Question: which of 12 crystals that contain phosphorus reaches a band gap of 0.39 eV, within 0.06 eV? I compute candidates one by one using vdW-DF-C09 in SIESTA 5.4.2. The table shows the mean atomic mass, which is known for all candidates.

<table>
<tr><th>candidate</th><th>structure</th><th>mean atomic mass (u)</th></tr>
<tr><td>AlPS4</td><td>I222</td><td>31.0</td></tr>
<tr><td>GaIn3As2P2</td><td>R3m</td><td>78.2</td></tr>
<tr><td>Al7InAs3P5</td><td>Cm</td><td>42.7</td></tr>
<tr><td>K2Mg2SbP</td><td>P4mm</td><td>46.6</td></tr>
<tr><td>Al3AsPN</td><td>Imm2</td><td>33.5</td></tr>
<tr><td>Al2In2BP5</td><td>Cm</td><td>44.9</td></tr>
<tr><td>AlB3P4</td><td>P-43m</td><td>22.9</td></tr>
<tr><td>SrZn2P2</td><td>P-3m1</td><td>56.1</td></tr>
<tr><td>TaNbP2</td><td>P-6m2</td><td>84.0</td></tr>
<tr><td>Al4BP5</td><td>Cm</td><td>27.4</td></tr>
<tr><td>GaIn2AsP2</td><td>I-4m2</td><td>72.7</td></tr>
<tr><td>GaBP2</td><td>P3m1</td><td>35.6</td></tr>
</table>

Within crystals that contain phosphorus, earlier results link a higher mean atomic mass to a smaller band gap in most cases. I let this steer the search.

My first run is for Al3AsPN. The band gap is 0.47 eV.

Above the target, so the next candidate should have a higher mean atomic mass. Al7InAs3P5, at 42.7 u, gives 1.41 eV.

The result of Al7InAs3P5 moved away from the target, against the rule of thumb, so the mean atomic mass is not all that counts. To bring the value down, the search moves to a higher mean atomic mass and takes GaIn3As2P2 (78.2 u), which gives 0.00 eV.

Drawing a straight line through the last two points, I expect the target at a mean atomic mass of roughly 68.4 u. I pick GaIn2AsP2 (72.7 u) and get 0.37 eV.

That puts it within the tolerance of the target, so this is the crystal sought, found after four runs.